# A screen of crystals of space group P4/nmm for a target bulk modulus

Among 9 crystals of space group P4/nmm, we look for one with a bulk modulus of 133 GPa, within 4 GPa, calculating the bulk modulus with PET-OMat-S in UPET 0.3.1 for one candidate at a time.

For reference, the table below lists the volume per atom of each candidate, taken from earlier calculations.

| candidate | volume per atom (Å³) |
|---|---|
| NbSiP | 15.338 |
| LiMgSb | 21.599 |
| LaVBN | 14.171 |
| Ti2NiCu | 13.926 |
| ThSbTe | 30.163 |
| ZrNiGe2 | 16.343 |
| KMgSb | 32.623 |
| LiMgBi | 23.485 |
| NaMgSb | 27.958 |

Earlier work on crystals of space group P4/nmm shows that their volume per atom and bulk modulus mostly move in opposite directions: a larger volume per atom tends to mean a lower bulk modulus. This informs our choice.

First in line is NaMgSb. Its bulk modulus is 27 GPa. Being below the target, this calls for a candidate with a smaller volume per atom. LaVBN, at 14.171 Å³, gives 134 GPa. This is within the tolerance of the target value, so this crystal is the one we were looking for, found after two runs.